Crystals that contain arsenic: selection by bulk modulus

This search looks for a crystal among 14 crystals that contain arsenic whose bulk modulus comes to 77 GPa, to within 2 GPa. Each is calculated in turn with SevenNet-l3i5 in SevenNet 0.13.0. Formation energy of the candidates, from earlier calculations:

```
candidate,structure,formation energy (eV/atom)
In3As2P,I-4m2,-0.23
AlInBiAs,R3m,-0.10
Al2AsP,Ima2,-0.57
YAs,rock salt,-1.56
MgSiAs2,I-42d,-0.31
Al4In4SbAs3P4,Cm,-0.34
Al2Ga3As4P,R3m,-0.43
AlGaSbAs,P3m1,-0.27
Al3Ga3As5P,Cm,-0.44
TaMoAsC,P3m1,-0.18
Al8As7P,P3m1,-0.51
Al2GaBAs4,Cm,-0.22
In6Sb3As2P,P31m,-0.16
TaAsO,C2/m,-1.16
```

For crystals that contain arsenic, a higher formation energy has mostly gone with a lower bulk modulus in earlier results. That trend steers the selection.

First candidate: Al2Ga3As4P. Bulk modulus: 63 GPa.

This lies below the target. A crystal with a lower formation energy is tried next: Al8As7P, at −0.51 eV/atom. The result is 68 GPa.

Result too low. Next candidate Al2AsP, formation energy −0.57 eV/atom, lower than before. Result 78 GPa.

Target met. This crystal ends the search after three runs.